The aim here is to find the biaxial strain in the (001) plane at which the minimum direct gap of LaInO3 (Pnma) reaches 3.58 eV, to within 0.02 eV. This was done with calculations using r2SCAN in VASP. Because the available runs cover just -1.2, 0, +1.2 and +2.4 %, the question can only be answered to the resolution of these settings.

The first run, at +2.4 %, gives 3.27 eV. The first run used the setting at one end of the available range, and the value it gave was too low. This meant that only the settings on one side of it were left to try, so the next run used +1.2 %, which gave 3.38 eV.

A linear estimate from the last two runs puts the target at roughly -1.0 %, so the next run was at -1.2 %, the closest setting available. It gives 3.58 eV. This is close enough to 3.58 eV to meet the tolerance, and so the search ended.